**GeSn3Se4 (Pm): density as controlled by biaxial strain in the (001) plane**

Target: a density of 5.83 g/cm³ ± 0.01 g/cm³ for GeSn3Se4 (Pm). The setting varied is biaxial strain in the (001) plane, and each run is a rev-vdW-DF2 calculation in VASP. The available settings are limited to -1, -0.5, 0, +0.5 and +1 %.

Starting at +1 %, the value obtained is 5.79 g/cm³. It is known that stretching a crystal usually lowers its density. As the value at this point was too low, +0.5 % was chosen next and returned 5.83 g/cm³. This is within the tolerance of the target, so the search ends here.